Heat capacity at 300 K of GaSb (zinc blende) as a function of share of Ga replaced by Al

Search over share of Ga replaced by Al for GaSb (zinc blende). Target heat capacity at 300 K: 23.93 J/(K·mol of atoms) ± 0.05 J/(K·mol of atoms). Method PBEsol, program VASP 6.6.1. Runs are possible only at 0, 25, 50, 75 and 100 %.

The starting run, at 25 %, yields 23.61 J/(K·mol of atoms).

The value falls short of the target. A probe at 0 % returns 23.90 J/(K·mol of atoms). The target is met within tolerance after two runs. No further runs.